PBEsol+U calculations in the unnamed code, done one candidate at a time, are used to find which of 10 crystals that contain silicon has a minimum direct gap within 0.200 eV of 2.977 eV.

Earlier calculations provide the mean nearest-neighbour distance of all candidates, listed here.

```
candidate,structure,mean nearest-neighbour distance (Å)
TiSiO4,Cmmm,1.824
SnSiO4,Cmmm,1.838
SiO2,rutile,1.765
TiSiO4,F-43m,1.654
HfSiO4,F-43m,1.676
SnSiO4,F-43m,1.663
SiGeO4,Cmmm,1.808
ZrSiO4,Cmmm,1.852
SiO2,P4_2/mnm,1.766
ZrSiO4,F-43m,1.680
```

The choice is guided by earlier results for crystals that contain silicon, in which a larger mean nearest-neighbour distance mostly goes with a smaller minimum direct gap. The first candidate is ZrSiO4 (F-43m), and its minimum direct gap comes out as 5.030 eV. The result lies above the target, so we pick SiO2 (P4_2/mnm), whose mean nearest-neighbour distance of 1.766 Å is larger. Its result is 5.355 eV. Contrary to the rule of thumb, SiO2 (P4_2/mnm) takes us away from the target. More than the mean nearest-neighbour distance is at play, so the search continues. Since the result is above the target, the next candidate should have a larger mean nearest-neighbour distance. We choose ZrSiO4 (Cmmm) (1.852 Å), which gives 1.382 eV. We next take TiSiO4 (Cmmm), whose mean nearest-neighbour distance of 1.824 Å is closest to the linear estimate of 1.817 Å from the last two results. It gives 1.428 eV. The result lies below the target, so we pick SiGeO4, whose mean nearest-neighbour distance of 1.808 Å is smaller. Its result is 3.050 eV. This matches the target of 2.977 eV within the tolerance, so this crystal is the one we were looking for, found after five runs.